Looking through crystals that contain oxygen for a crystal with a given mean nearest-neighbour distance

Using SevenNet 0.13.0 with SevenNet-0, we go through 14 crystals that contain oxygen, one at a time, to find a mean nearest-neighbour distance of 2.198 Å within 0.030 Å.

The table below gives the known mean atomic mass of each candidate.

```
candidate       structure  mean atomic mass (u)
Ba2ScNbO6          P4/mmm                    51
Na2Li2Ta3NbO12         R3                    44
Na2PClO8               P3                    20
NaLaSn2O6            Imm2                    50
LaAl2BiO6           P-3m1                    50
KLiBi2O6              R3m                    56
HfGe3O8              Cmmm                    44
LuScAlInO6             R3                    46
MgZnO2               C2/m                    30
Ba2ZrTiO6            Pmm2                    51
Ba2LaRuO6             P-1                    61
CdCO3                R-3c                    34
CaCO3                R-3c                    20
SiGe2SnO8              P2                    35
```

Among crystals that contain oxygen, a higher mean atomic mass has mostly gone with a larger mean nearest-neighbour distance in earlier results, which helps us decide what to try. The first candidate is CaCO3, with a mean nearest-neighbour distance of 1.517 Å. With the result below the target, the next choice is KLiBi2O6, which has a higher mean atomic mass of 56 u. Its result is 2.156 Å. A straight line through the last two results puts the target at a mean atomic mass of about 58 u. Of the crystals left, Ba2LaRuO6 comes nearest, at 61 u, and gives 2.190 Å. That matches the target of 2.198 Å, so this is the crystal we were looking for, found after three runs.